## Search over the biaxial strain in the (0001) plane for a specified minimum direct gap in Al5As4P (R3m)

This workflow searches for the biaxial strain in the (0001) plane that brings the minimum direct gap of Al5As4P (R3m) to 1.73 eV (tolerance 0.03 eV). Each run is a PBE calculation in VASP. Runs are possible at 0, +1, +2 and +3 % and at no other setting.

We start at 0 %, which gives 1.88 eV. The first run used a setting at the end of the available range, and its result was too high. Only settings on one side therefore remain, and the next to try is +2 %, which gives 1.55 eV. The last two runs, joined by a straight line, point to about +0.9 %. Running at the nearest available setting, +1 %, gives 1.75 eV. The result is close enough to 1.73 eV, and the search stops here after three runs.